This search goes through 14 films with (001) faces until one reaches an electron affinity of 4.415 eV within 0.100 eV. Calculations use r2SCAN in GPAW, one candidate at a time. The table lists the band gap of each candidate, taken from earlier calculations.

| candidate | crystal structure | film | band gap (eV) |
|---|---|---|---|
| SiO2(001) | rutile | 4.0 Å | 2.891 |
| CaMoO4(001) | I4_1/a | 11.3 Å | 3.652 |
| MgInBr3(001) | Pnma | 22.7 Å | 2.300 |
| SrH2(001) | Pnma | 14.4 Å | 3.575 |
| BaCl2(001) | Pnma | 4.7 Å | 6.287 |
| RbF(001) | rock salt | 17.2 Å | 5.701 |
| ZrGeO4(001) | I4_1/a | 10.5 Å | 4.445 |
| PbTe(001) | rock salt | 9.7 Å | 1.081 |
| CsI(001) | rock salt | 7.8 Å | 4.611 |
| NaCl(001) | rock salt | 14.0 Å | 5.922 |
| In2AsP(001) | P2_13 | 11.1 Å | 0.797 |
| BiS2(001) | C2/m | 4.4 Å | 1.813 |
| Al4GeO8(001) | C2/m | 15.2 Å | 2.776 |
| MgSe(001) | rock salt | 8.2 Å | 2.548 |

For films with (001) faces, earlier results link a larger band gap to a smaller electron affinity in most cases. This trend guides which candidate is tried next.

Starting with PbTe(001), we obtain an electron affinity of 3.626 eV.

Below the target, so the search turns to a smaller band gap. In2AsP(001), at 0.797 eV, yields 4.361 eV.

After two runs, In2AsP(001) reaches 4.361 eV and so matches 4.415 eV.